# Finding the strain along [010] under uniaxial stress at which Hf4SO7 (P1) reaches a set density

For Hf4SO7 (P1), the strain along [010] under uniaxial stress is sought that brings the density to 9.79 g/cm³, within 0.01 g/cm³, using SevenNet-l3i5 calculations in SevenNet. No setting other than -2, -1, 0 and +1 % can be run.

At +1 %, the first run yields 9.69 g/cm³. The value so far is too low. Since stretching a crystal usually lowers its density, the next run uses -1 %, which gives 9.78 g/cm³. This matches the target within the tolerance. The search ends here, after two runs.